At which strain along [0001] under uniaxial stress does the mean nearest-neighbour distance of NaLiNb2O6 (R3) reach 1.966 Å, within 0.001 Å? This is answered with PBE calculations in VASP 6.6.1. The available settings are limited to -3, -1.5, 0, +1.5 and +3 %.

First run, at 0 %: 1.960 Å.

The value is too low, and one run does not show the direction. A second run at -3 % gives 1.966 Å.

The result lies within tolerance. Total: two runs.